Worked example: searching crystals that contain platinum for a target net spin moment per atom

We are looking for a net spin moment per atom of 0.967 μB, within 0.050 μB, among 13 crystals that contain platinum. The net spin moment per atom is calculated for one crystal at a time, with LDA in GPAW 26.7.0. Before these calculations, the crystal structures had been relaxed with r2SCAN.

The table below lists the density of states near the Fermi level of each candidate, known from earlier calculations.

```
candidate           DOS within 0.2 eV of the Fermi level (states/eV per atom)
FeNiPt2 (P3m1)                                                          0.997
Al2Ni2Cu3Pt3 (Pm)                                                       0.786
Al4CoPtRu2 (Cmmm)                                                       0.415
CoPtMo2 (P3m1)                                                          1.056
CoNiPt2 (P3m1)                                                          1.226
CoPt2RuSi4 (Pm)                                                         0.298
Fe3Pt (Cu3Au type)                                                      1.236
Al4CoPtIr2 (Cmmm)                                                       0.472
Al4Co2Pt (Cm)                                                           0.647
Co4PtGe (P-6m2)                                                         1.332
HfCoPtSi2 (Cmme)                                                        0.609
NiPt2Rh (P3m1)                                                          1.840
Co6NiPt (P-6m2)                                                         0.738
```

For crystals that contain platinum, earlier results show the density of states near the Fermi level and the net spin moment per atom mostly rising together, so a higher density of states near the Fermi level suggests a larger net spin moment per atom. That guides our choice.

1. We start with HfCoPtSi2, which gives 0.064 μB.
2. Since the result is too low, Fe3Pt comes next. Its density of states near the Fermi level of 1.236 states/eV per atom is higher. The calculation gives 2.049 μB.
3. A linear estimate from the last two results suggests a density of states near the Fermi level of roughly 0.894 states/eV per atom. We take FeNiPt2, whose density of states near the Fermi level of 0.997 states/eV per atom is nearest, and get 0.969 μB.

This crystal meets the target, and we have found it after three runs.